Which of 11 crystals that contain zirconium has an effective electron mass of 1.040 mₑ, within 0.030 mₑ? The effective electron mass is calculated with AM05 in VASP 6.6.1, one candidate at a time. The geometries used here were relaxed with PBE first. Earlier calculations give the band gap for each candidate. The values are listed below.

```
candidate            band gap (eV)
ZrTi2Pb3O9 (P4/mmm)            1.6
ZrSi2O6 (C222)                 5.2
ZrSn3S8 (R-3m)                 0.6
ZrO2 (P2_1/c)                  3.6
ZrSi3Ge2N8 (C2/m)              1.1
ZrGe3Sn2O9 (P-3m1)             2.0
Ba2ZrHfSO5 (Imma)              2.4
Zr2HfO6 (P-3m1)                3.3
BaZrAg2Te4 (Cmm2)              1.3
ZrGeO4 (P-4m2)                 1.0
Zr2HfSiO8 (Pmm2)               1.7
```

For crystals that contain zirconium, band gap and effective electron mass mostly rise together in earlier results. A larger band gap thus points to a larger effective electron mass. This rule is limited to crystals that contain zirconium.

1. First comes Ba2ZrHfSO5. The calculated effective electron mass is 0.515 mₑ.
2. Since the result is too low, the next choice is ZrO2, with a larger band gap of 3.6 eV. The calculation gives 1.624 mₑ.
3. A straight line through the last two results puts the target at a band gap of about 3.0 eV. Of the remaining candidates, Zr2HfO6 comes nearest, at 3.3 eV. It gives 0.868 mₑ.

The search ends without a match. The results so far and the search rule place the wanted band gap between 3.3 eV and 3.6 eV. None of the untried candidates falls in that range. The closest result was 0.868 mₑ, for Zr2HfO6.